AuTe2Cl (Cmcm): pressure needed for a given volume per atom

The pressure is sought at which the volume per atom of AuTe2Cl (Cmcm) comes to 26.847 Å³, to within 0.070 Å³. Runs use PBE with VASP. The entries for this crystal cover 0, 0.5, 1, 1.5 and 2 GPa and no other settings.

At 2 GPa, the starting point, the result is 26.613 Å³.

The value so far is too low. Since pressure lowers the volume per atom, the next run uses 1 GPa, which gives 27.372 Å³.

By linear estimate from the last two runs, the target lies near 1.69 GPa. The run at 1.5 GPa, the closest setting available, gives 26.976 Å³.

The target of 26.847 Å³ lies between the results for 1.5 GPa and 2 GPa, which are neighbouring settings, but neither result is within the tolerance. The closest is 1.5 GPa, with 26.976 Å³. A straight line between the two results reaches the target at about 1.68 GPa.